## Which of the crystals that contain sulfur has the wanted minimum direct gap?

Task: among 10 crystals that contain sulfur, find one with a minimum direct gap of 0.638 eV, within 0.090 eV. Each candidate is calculated separately with HSEsol in VASP. Structures were not relaxed with the method used here but earlier, with PBEsol.

Each candidate's mean atomic mass is given below. It does not need to be calculated:

```
candidate   structure  mean atomic mass (u)
Zn3CdSeS3        P3m1                  60.5
Pb5Te2Se2S       Imm2                 148.1
SiS2           P6_222                  30.7
Cd8Se5S3         P2/m                  86.9
CdPb3S4          R-3m                 107.8
NaYSO            Pmm2                  40.0
CdPb2SeS2        P3m1                 111.7
Zn4TeSe2S          Pm                  72.4
NaBiS2           R-3m                  74.0
BaCu2S2        I4/mmm                  65.7
```

The choice is guided by earlier results for crystals that contain sulfur, where a smaller minimum direct gap is mostly found together with a higher mean atomic mass.

First, Zn4TeSe2S is calculated, giving 1.906 eV. Too high. A higher mean atomic mass is needed, so CdPb3S4 (107.8 u) is next, giving 1.001 eV. Next, a linear estimate from the last two results gives a mean atomic mass of about 122.0 u, so CdPb2SeS2 (111.7 u) is calculated. It gives 1.018 eV. The result for CdPb2SeS2 moved away from the target, against the rule of thumb, so mean atomic mass is not all that counts. The search goes on. Since the result is too high, we pick a crystal with a higher mean atomic mass, namely Pb5Te2Se2S (148.1 u), and get 0.627 eV. The result for Pb5Te2Se2S is 0.627 eV, which meets the target. That makes four runs in all.